We look for a crystal among 10 crystals that contain sodium whose minimum direct gap is 4.74 eV, to within 0.10 eV. Each candidate is calculated separately with HSE06@PBE, using GPAW 26.7.0. The calculations used structures that had first been relaxed with PBEsol. We already know the mean atomic mass of all candidates, as listed here.

| candidate | mean atomic mass (u) |
|---|---|
| NaCSN (Pbcm) | 20 |
| NaBrF2 (R-3m) | 35 |
| Na3SbSe4 (I-43m) | 63 |
| Na2IF (R-3m) | 48 |
| NaInS2 (I-42d) | 50 |
| Na6BiSbO8 (P2) | 37 |
| NaClO4 (Cmcm) | 20 |
| Na2MgZnAs2 (P-4m2) | 48 |
| NaTlPb2I6 (P4/mmm) | 140 |
| NaSbO3 (R-3) | 39 |

Previous results for crystals that contain sodium suggest a rule we can use here: a higher mean atomic mass mostly comes with a smaller minimum direct gap. We pick candidates accordingly. The first calculation, for Na6BiSbO8, gives 2.92 eV. The result is below the target. We therefore choose a candidate with a lower mean atomic mass, namely NaCSN (20 u), and obtain 5.38 eV. The result is above the target. We therefore choose a candidate with a higher mean atomic mass, namely NaBrF2 (35 u), and obtain 4.75 eV. That meets the target of 4.74 eV, so the search stops with this crystal.